The pressure at which Hf2Ti3O10 (R-3m) reaches a given band gap

The runs below search for the pressure that gives Hf2Ti3O10 (R-3m) a band gap of 1.572 eV, allowing 0.004 eV either way. They were done with PBE in VASP 6.6.1. Within this data set, results can only be looked up at 0, 5, 10 and 15 GPa.

Starting at 0 GPa, the calculation gives 1.488 eV. The search started at one end of the available settings. That first value is too low, so the remaining candidates all lie on one side, and 5 GPa comes next. Its result is 1.518 eV. Following a straight line through the two most recent runs, the target would be met at roughly 14.0 GPa. At 15 GPa, the nearest setting, the result is 1.570 eV. Since this falls within the tolerance, the search is complete.